Calculations with LDA, run in the unnamed code, are used to locate the strain along [110] under uniaxial stress at which the uniaxial stress of CaO (rock salt) comes to 1.698 GPa, with a tolerance of 0.300 GPa. Calculations are available at -1.6, -0.8, +0.8 and +1.6 % and at no other settings.

The first run, at −1.6 %, gives −3.409 GPa. The value so far is too low. Since more stretching needs more tensile stress, the next setting is −0.8 %, which gives −1.682 GPa. A linear estimate from the last two results puts the target near +0.77 %. The closest setting that can be used is +0.8 %, where the result is 1.630 GPa. The target of 1.698 GPa is thereby met within the tolerance, after three runs in all.